Our task is to find, among 10 crystals of space group P-3m1, a crystal with a bulk modulus of 46.65 GPa, within 0.90 GPa. Each candidate is calculated in turn with LDA, using CP2K 2026.2. Earlier calculations provide the volume per atom for each of the candidates, and we collect these values in the table that follows.

| candidate | volume per atom (Å³) |
|---|---|
| CaH2O2 | 9.96 |
| TiSnSe4 | 22.53 |
| Al2S3 | 17.83 |
| CdH2O2 | 9.31 |
| GeSeS | 20.11 |
| Ga2S3 | 18.24 |
| In2Se2S | 23.78 |
| ZrTiS4 | 19.09 |
| SiGe | 20.60 |
| BiSe | 28.28 |

Since earlier results for crystals of space group P-3m1 mostly pair a larger volume per atom with a lower bulk modulus, we can use the volume per atom to steer the search among these candidates.

1. The search opens with CaH2O2, whose calculated bulk modulus is 50.72 GPa.
2. As the last result is too high, we pick Al2S3, whose volume per atom of 17.83 Å³ is larger, and find 46.43 GPa.

Since this is within the tolerance of the target, this crystal is the one we were looking for.